**Search over biaxial strain in the (111) plane for a target volume per atom in Nb (bcc)**

Below, the biaxial strain in the (111) plane is varied for Nb (bcc) until its volume per atom lies within 0.01 Å³ of 18.36 Å³. The calculations were done in VASP with PBE. Results can be looked up for the settings -2.4, -1.2, 0, +1.2 and +2.4 %, but not for any intermediate setting.

At 0 %, the first run gives 18.32 Å³. Given that the value is too low and that stretching a crystal usually gives it more volume, the appropriate next setting is +1.2 %. It yields 18.36 Å³. Since this is within the tolerance, the search is complete.